## A screen of crystals of space group Imm2 for a chosen effective electron mass

Target: an effective electron mass of 0.602 mₑ, within 0.020 mₑ, from a pool of 11 crystals of space group Imm2. Each run covers one candidate, using r2SCAN in the unnamed plane-wave code.

Below, each candidate is listed with its minimum direct gap from earlier calculations.

| candidate | minimum direct gap (eV) |
|---|---|
| Ga5SbAs4 | 0.52 |
| CdSiO3 | 2.27 |
| SrHfGa2O6 | 3.84 |
| ZnCd2S3 | 1.77 |
| ZnCd4Te5 | 1.22 |
| Mg5TeSe3S | 2.62 |
| Cd2HgSeS2 | 0.67 |
| YScAl2O6 | 4.36 |
| MgSiO3 | 5.56 |
| K4ZrCO6 | 3.95 |
| LuYIn2O6 | 2.80 |

Earlier results for crystals of space group Imm2 show that those with a larger minimum direct gap mostly have a larger effective electron mass. This guides the choice of candidates. First up is Ga5SbAs4: 0.041 mₑ. Below target, so we choose a larger minimum direct gap. Mg5TeSe3S (2.62 eV) gives 0.250 mₑ. Too low. Moving to a larger minimum direct gap, we try K4ZrCO6 (3.95 eV) and get 0.589 mₑ. Here the search ends, since this is the crystal that was looked for.